At which biaxial strain in the (0001) plane does the effective hole mass of Li2NbBiO6 (R-3) come to 2.75 mₑ? We accept results within 0.01 mₑ. The calculations use PBE in SIESTA. Only the following settings are possible for the runs: -1, -0.5, 0, +0.5 and +1 %.

We start at 0 %. The result is 2.71 mₑ. That is too low. To find out which way to go, we make a second run at +1 %. The result is 2.63 mₑ. A linear estimate from the last two runs gives about -0.50 %. The closest setting we have is -0.5 %. The run there gives 2.78 mₑ. The settings -0.5 % and 0 % are neighbours. The target of 2.75 mₑ lies between their results. Neither result is within the tolerance. The closest one is -0.5 %, with 2.78 mₑ. A straight line between the two results reaches the target at about -0.29 %.